Using SevenNet with SevenNet-0, we search for the pressure at which Mg5ZnO6 (Cmmm) has a volume per atom of 9.069 Å³, to within 0.030 Å³. Runs can be done at 0, 4, 8 and 12 GPa, but not at any setting in between or beyond.

At 4 GPa, the first result is 9.471 Å³.

The current result is too high. Given that pressure lowers the volume per atom, the setting 8 GPa is the sensible next step, and it yields 9.251 Å³.

A linear estimate from the last two runs points to about 11.3 GPa. We use 12 GPa, the nearest setting we can run, and obtain 9.063 Å³.

That meets the target of 9.069 Å³. The search is complete after three runs.